Finding a crystal with a set effective hole mass among crystals of space group I-4 that contain tellurium

Among 8 crystals of space group I-4 that contain tellurium, the aim was an effective hole mass of 0.22 mₑ to within 0.01 mₑ. Each candidate was calculated in turn with PBE in GPAW.

From earlier calculations, the candidates had the following values of band gap:

```json
[
  {"candidate": "Ga2HgTe4", "band gap (eV)": 0.7},
  {"candidate": "AlGaCdTe4", "band gap (eV)": 1.5},
  {"candidate": "Li2CdSiTe4", "band gap (eV)": 1.7},
  {"candidate": "AlInCdTe4", "band gap (eV)": 1.3},
  {"candidate": "AlGaCu2Te4", "band gap (eV)": 0.5},
  {"candidate": "Ga2CdTe4", "band gap (eV)": 1.1},
  {"candidate": "Li2AlGaTe4", "band gap (eV)": 1.7},
  {"candidate": "AlGaAg2Te4", "band gap (eV)": 0.6}
]
```

For crystals of space group I-4 that contain tellurium, a larger band gap had mostly come with a larger effective hole mass in earlier results, so the search followed that trend.

We started with Ga2HgTe4, which gave 0.17 mₑ. The value fell short of the target, so we moved to a larger band gap and took Ga2CdTe4 (1.1 eV), which gave 0.22 mₑ. With this result the crystal was identified, and the search was complete.